Using SevenNet-l3i5 in SevenNet, we went through 13 crystals that contain scandium one candidate at a time, looking for one with a bulk modulus of 150.78 GPa, within 3.00 GPa.

Each candidate's volume per atom is already available from earlier calculations, and we list these values here.

| candidate | volume per atom (Å³) |
|---|---|
| ScAlGaInS6 (R3) | 20.04 |
| Sc2InN3 (P-3m1) | 12.03 |
| ScNbFeRu (P4mm) | 15.55 |
| La2ScAlO6 (R3) | 13.62 |
| NaScPd6O8 (Pm-3) | 12.13 |
| Sc2CdSnO6 (P-6m2) | 13.61 |
| LaScSi2O7 (C2) | 13.08 |
| Ba2ScHfO6 (Fm-3m) | 14.93 |
| Sc2GaInSi4O14 (C2) | 11.67 |
| ScZrVMn (Pmmm) | 17.51 |
| ScAlP2 (P4/mmm) | 17.64 |
| ScGaCu2O4 (P-3m1) | 12.18 |
| YSc3AlInAs6 (Pmm2) | 21.80 |

Earlier work on crystals that contain scandium shows that their volume per atom and bulk modulus mostly move in opposite directions: a larger volume per atom tends to mean a lower bulk modulus. This informs our choice.

The search starts with ScAlP2, which gives 96.56 GPa. The result falls short of the target, which points to a smaller volume per atom. We therefore take Sc2GaInSi4O14 (11.67 Å³) and obtain 152.58 GPa. This meets the target of 150.78 GPa within the tolerance, so the search ends with this crystal.